Calculations with r2SCAN in the unnamed code were used to determine the biaxial strain in the plane normal to [001] at which the pressure of Hf (hcp) reaches -3.9 GPa, within 0.2 GPa. No settings other than +0.5, +1, +2, +2.5 and +3 % were considered in the calculations.

The search is started at +2 %, where -2.8 GPa is obtained. The next run used +3 %, which gave -4.0 GPa. This setting was chosen on the side indicated by physics, since stretching a crystal lowers the pressure in it and the preceding value was too high. This value lies within the tolerance, so the search was concluded after two runs. Interpolation between the runs places the exact value of -3.9 GPa at about +2.917 %.